I search for the shear strain between [110] and [001] at which the minimum direct gap of BaSrTi2O6 (P4/mmm) comes to 1.82 eV, accepting a deviation of 0.01 eV. Each run is a PBE calculation in CP2K 2026.2. The settings available to me are 0, +2.25, +4.5 and +6.75 %, and nothing in between.

The first run, at 0 %, gives 1.85 eV.

Starting from the extreme setting gave a value that is too high, so I move inward to +2.25 %. The result is 1.81 eV.

I am now within the tolerance of the target and stop after two runs.